This search asks which of 10 point defects in crystals that contain arsenic has a defect formation energy of 1.73 eV to within 0.10 eV. Candidates are calculated one by one with PBEsol, using the unnamed plane-wave code.

Here are the maximum shifts of a host atom of the candidates, from calculations done before.

<table>
<tr><th>candidate</th><th>crystal structure</th><th>defect</th><th>max. shift of a host atom (Å)</th></tr>
<tr><td>GaAl3As4</td><td>Amm2</td><td>Al-on-Ga antisite, cell of 64 atoms</td><td>0.00</td></tr>
<tr><td>Sr2As</td><td>I4/mmm</td><td>Sr vacancy (9-fold site), cell of 29 atoms</td><td>0.31</td></tr>
<tr><td>Ni2AsP</td><td>C2/m</td><td>Ni vacancy (next to 2 As, 2 Ni and 4 P), cell of 31 atoms</td><td>0.27</td></tr>
<tr><td>AlGa4As4P</td><td>Cm</td><td>Ga vacancy (site 1 of 4), cell of 29 atoms</td><td>0.32</td></tr>
<tr><td>Ga4Sb3As</td><td>P-43m</td><td>Sb interstitial, cell of 33 atoms</td><td>2.24</td></tr>
<tr><td>AlGa5As3P3</td><td>Cm</td><td>Al-on-P antisite (site 3 of 3), cell of 36 atoms</td><td>0.13</td></tr>
<tr><td>Al2AsP</td><td>P3m1</td><td>H interstitial, cell of 49 atoms</td><td>0.63</td></tr>
<tr><td>Ga2In6As7P</td><td>Pm</td><td>As-on-In antisite (site 4 of 6), cell of 32 atoms</td><td>0.13</td></tr>
<tr><td>GaInAs2</td><td>P3m1</td><td>As interstitial, cell of 37 atoms</td><td>1.39</td></tr>
<tr><td>Al2InAs2P</td><td>P3m1</td><td>P-on-As antisite (next to 4 Al), cell of 54 atoms</td><td>0.07</td></tr>
</table>

Earlier results for point defects in crystals that contain arsenic show that those with a larger maximum shift of a host atom mostly have a higher defect formation energy. This guides the choice of candidates. We start with the Ni vacancy in Ni2AsP, which gives 1.03 eV. The result is below the target. Next is the H interstitial in Al2AsP, with a larger maximum shift of a host atom of 0.63 Å, which gives 1.82 eV. This crystal is the one we were looking for.